# Choosing a crystal with a set band gap from a group of crystals of two elements

Among 12 crystals of two elements, the aim was to find one with a band gap of 4.6 eV, within 0.2 eV. Each candidate was calculated separately with HSE03 in VASP 6.6.1. The atomic positions and cell shapes came from an earlier relaxation with PBEsol.

The table below gives the mean atomic mass of every candidate, which was known before the search.

| candidate | structure | mean atomic mass (u) |
|---|---|---|
| NaBr | rock salt | 51.45 |
| AlAs | zinc blende | 50.95 |
| ZrO2 | P4_2/nmc | 41.07 |
| SnS | Pnma | 75.38 |
| CdTe | zinc blende | 120.00 |
| CdSe | wurtzite | 95.69 |
| Ge11Sn | P3m1 | 76.47 |
| BaF2 | fluorite | 58.44 |
| ZnS | P6_3mc | 48.72 |
| RuGe | CsCl type | 86.85 |
| In2Te5 | I4/m | 123.95 |
| MgH2 | rutile | 8.77 |

Earlier results showed a trend for crystals of two elements: those with a higher mean atomic mass mostly had a smaller band gap. This guided which candidate was tried.

1. The first calculation was for AlAs, and the result was 2.0 eV.
2. Because the result was too low, the search turned to a lower mean atomic mass. MgH2, with a mean atomic mass of 8.77 u, gave 4.5 eV.

The result was within the tolerance, so this crystal was the one looked for.